Which of 14 crystals of space group Pna2_1 has a minimum direct gap of 1.783 eV, within 0.200 eV? We calculate the minimum direct gap with PBEsol in the unnamed code, one candidate at a time. We know the volume per atom of each candidate from earlier calculations, and the table shows these values.

| candidate | volume per atom (Å³) |
|---|---|
| BeSiN2 | 8.34 |
| Sc2O3 | 12.15 |
| MnSiN2 | 10.38 |
| ZnSiN2 | 10.25 |
| CdGeN2 | 13.04 |
| CdHgS2 | 25.03 |
| NaGaO2 | 13.20 |
| LiGaO2 | 10.77 |
| CdP2 | 22.81 |
| Ga2O3 | 10.22 |
| MgSiN2 | 10.66 |
| InAgS2 | 23.86 |
| CdSiN2 | 11.78 |
| ZnP2 | 19.33 |

Earlier results for crystals of space group Pna2_1 show that those with a larger volume per atom mostly have a smaller minimum direct gap, and this guides the choice of the next candidate.

We begin with MgSiN2 and obtain 4.464 eV. Since the value is too high, we choose ZnP2, with a larger volume per atom of 19.33 Å³. The calculation gives 1.747 eV. This crystal is therefore the one the search looks for.